# Finding the biaxial strain in the (10-10) plane that gives C (P6_3/mmc) a chosen volume per atom

Our goal: tune the biaxial strain in the (10-10) plane until the volume per atom of C (P6_3/mmc) comes to 5.482 Å³, to within 0.030 Å³. Each run is a non-SCC DFTB calculation done in DFTB+. The settings we can run are -4.5, -3, -1.5 and 0 %, and those are the only ones available to us.

At 0 %, our first calculation comes out at 5.696 Å³. The result is too high. It helps to recall that stretching a crystal usually gives it more volume. Following that, we try -1.5 %, which gives 5.539 Å³. We moved in the right direction but fell short. The next run is further on, at -3 %, and gives 5.386 Å³. The target lies between the results for -3 % and -1.5 %, which are neighbouring settings, but neither result is within the tolerance. The closest is -1.5 %, with 5.539 Å³. A straight line between the two results reaches 5.482 Å³ at about -2.1 %.

The table below lists every run from this section, in the order we ran them.

| strain (%) | volume per atom (Å³) |
|---|---|
| 0 | 5.696 |
| -1.5 | 5.539 |
| -3 | 5.386 |